Calculations with PBEsol in GPAW determine at which pressure the lattice parameter c of Ge2TeSe (P4/mmm) comes to 5.682 Å within 0.003 Å. The available settings are limited to 0, 0.5, 1, 1.5 and 2 GPa.

A first run at 0 GPa gives a value of 5.740 Å. We know that pressure usually shortens the lattice parameters. As the present value is too high, the search continues with 0.5 GPa and obtains 5.725 Å. A straight line through the last two runs reaches the target at about 1.93 GPa. The nearest available setting is 2 GPa, which gives 5.682 Å. This lies within the tolerance of the target, and the search ends here.